Calculations with r2SCAN in VASP are carried out on 9 crystals that contain antimony, one at a time, to find one with a maximum zone-centre phonon frequency without LO shift of 135.75 cm⁻¹, within 30.00 cm⁻¹.

The following table gives the mean nearest-neighbour distance of each candidate, taken from previous calculations.

| candidate | mean nearest-neighbour distance (Å) |
|---|---|
| K3Sb (P6_3/mmc) | 3.545 |
| Ag3Sb (Pmm2) | 2.919 |
| Al4SbAsP2 (P-42m) | 2.441 |
| Ga2SbAs (P3m1) | 2.513 |
| Ga3Sb2As (I-4m2) | 2.572 |
| BSbP2 (P3m1) | 2.102 |
| Al2Ga2SbAs3 (Pm) | 2.481 |
| CaAlSbO (P6_3mc) | 2.147 |
| CaMn2Sb2 (P-3m1) | 2.822 |

In earlier results for crystals that contain antimony, those with a larger mean nearest-neighbour distance have mostly shown a lower maximum zone-centre phonon frequency without LO shift. The search makes use of this relation when selecting candidates.

The search begins with Al2Ga2SbAs3. Its maximum zone-centre phonon frequency without LO shift is calculated to be 367.81 cm⁻¹.

As the result is too high, a candidate with a larger mean nearest-neighbour distance is taken next. For Ag3Sb (2.919 Å), the calculation gives 145.66 cm⁻¹.

This crystal meets the criterion, and no further candidates need to be examined.